Searching crystals of three elements for a crystal with a given maximum zone-centre phonon frequency without LO shift

Among 11 crystals of three elements, the search looks for one with a maximum zone-centre phonon frequency without LO shift of 268.3 cm⁻¹, within 10.0 cm⁻¹. Each candidate is calculated separately with r2SCAN+D3(BJ) in GPAW 26.7.0. For all candidates, the mean atomic mass is known beforehand:

```
candidate	structure	mean atomic mass (u)
Ga2SeS	R3m	62.62
WSeS	P6_3mc	98.29
Al2AsP	R3m	39.96
Zn4TeS3	P3m1	60.66
GePbBr6	P312	94.91
BaNa2S2	P-3m1	49.49
Al2SeS	P-6m2	41.25
In2SeS	R3m	85.17
Al2SeS	R3m	41.25
GaInSe2	R3m	85.62
ZnBeS2	P3m1	34.63
```

The choice of candidate follows a trend from earlier results for crystals of three elements: where the mean atomic mass is higher, the maximum zone-centre phonon frequency without LO shift is mostly lower.

The first candidate is Al2SeS (P-6m2), with a maximum zone-centre phonon frequency without LO shift of 486.9 cm⁻¹.

The result lies above the target. Next is GaInSe2, whose mean atomic mass of 85.62 u is higher, and the calculation gives 274.9 cm⁻¹.

This crystal meets the target of 268.3 cm⁻¹, found after two runs.